To identify a crystal with a maximum atomic spin moment of 2.95 μB (tolerance 0.10 μB) among 12 crystals that contain copper, PBEsol calculations were run in FLEUR MaX-R8.1 for one candidate at a time. All crystal structures had been relaxed with PBE before these calculations. Earlier calculations had given the density of states near the Fermi level of every candidate. These values are collected in the following table.

| candidate | structure | DOS within 0.2 eV of the Fermi level (states/eV per atom) |
|---|---|---|
| TiCu | CsCl type | 0.9 |
| Mn6Cu2CO | P4/mmm | 0.7 |
| MgCu3O4 | P-43m | 1.1 |
| CoCu2Ag | P2/m | 0.9 |
| MnCd2Cu | P4/mmm | 0.6 |
| Co3NiCu4 | P4/mmm | 1.1 |
| CeZnCu | Imm2 | 2.0 |
| Co2NiCu | R-3m | 1.0 |
| FeCuRe2 | Pmm2 | 0.8 |
| Fe5CuPt2 | Cmmm | 0.8 |
| Co3Cu | I4/mmm | 1.3 |
| SmCuBiO4 | I4mm | 0.9 |

Earlier results for crystals that contain copper had shown a tendency for those with a higher density of states near the Fermi level to have a smaller maximum atomic spin moment, and the search made use of this. The first candidate was Fe5CuPt2, for which the maximum atomic spin moment came out as 2.82 μB. Since the value fell short of the target, the next candidate had a lower density of states near the Fermi level. This was Mn6Cu2CO (0.7 states/eV per atom), which gave 3.02 μB. With this result, the crystal that was looked for had been found.